Tuning the in-plane stress of ZnCdO2 (P3m1) by biaxial strain in the (0001) plane

At which biaxial strain in the (0001) plane does the in-plane stress of ZnCdO2 (P3m1) reach −3.61 GPa, within 0.30 GPa? Calculations with PBEsol in VASP answer the question. Calculations are available only at -2.4, -1.2, +1.2 and +2.4 %.

A first run at +1.2 % yields 1.62 GPa.
So far the value is too high. It is known that more stretching needs more tensile stress, and this points to −2.4 % as the next setting. The calculation there gives −3.60 GPa.
This meets the target of −3.61 GPa within the tolerance, which ends the search.